### Targeting a prescribed lattice parameter c of Ba2LaTaO6 (R-3) via the pressure

The target is a lattice parameter c of 14.6863 Å ± 0.0400 Å for Ba2LaTaO6 (R-3). The pressure is varied and each setting is evaluated with PBE in SIESTA. Calculations are available only at the following settings: 0, 4, 8 and 16 GPa.

At 0 GPa, the initial calculation yields 14.9129 Å. It is known that pressure usually shortens the lattice parameters. As the value so far is too high, the search moves to 4 GPa, which gives 14.7088 Å. This meets the target of 14.6863 Å within tolerance, and the search stops.